To find a crystal with a Fermi velocity of 7.472 ×10⁵ m/s within 0.300 ×10⁵ m/s among 12 crystals of space group I4/mmm, candidates are calculated one after another with PBEsol in VASP.

The table below lists the volume per atom of every candidate, taken from earlier calculations.

| candidate | volume per atom (Å³) |
|---|---|
| Cr2Al | 12.2 |
| Cr2In | 14.1 |
| Cu3Ir | 12.2 |
| NbMo2 | 16.0 |
| CdPb2 | 27.3 |
| Re2Si | 13.4 |
| Cu3Pb | 14.8 |
| MnNi2 | 10.3 |
| Pd3Mo | 14.5 |
| Cu3Sn | 13.8 |
| Cu3Ge | 12.3 |
| NbAu2 | 17.0 |

The choice is guided by earlier results for crystals of space group I4/mmm: in these, a larger volume per atom mostly comes with a higher Fermi velocity.

For Pd3Mo, the first candidate, the result is 3.761 ×10⁵ m/s. The next candidate, NbMo2, has a larger volume per atom of 16.0 Å³, chosen because the last result was too low. Its result is 7.597 ×10⁵ m/s. This crystal meets the target of 7.472 ×10⁵ m/s, so the search ends after two runs.